How the biaxial strain in the (001) plane can be chosen to give CuAuSn4Bi4 (C2) a set mean nearest-neighbour distance

For CuAuSn4Bi4 (C2), we look for the biaxial strain in the (001) plane that brings the mean nearest-neighbour distance to 2.868 Å, allowing a deviation of 0.001 Å, and we do so by running SevenNet-0 calculations in SevenNet 0.13.0. The calculations, however, can be carried out only at 0, +0.8, +1.6 and +2.4 %, so any answer has to come from among these settings.

Starting at +1.6 %, we obtain 2.871 Å. So far the result is too high. Physics tells us that stretching a crystal usually moves its atoms apart, and following that hint we move to +0.8 %, where the value comes out at 2.868 Å. That falls within the tolerance, so no further runs are needed, and the search is complete after two runs.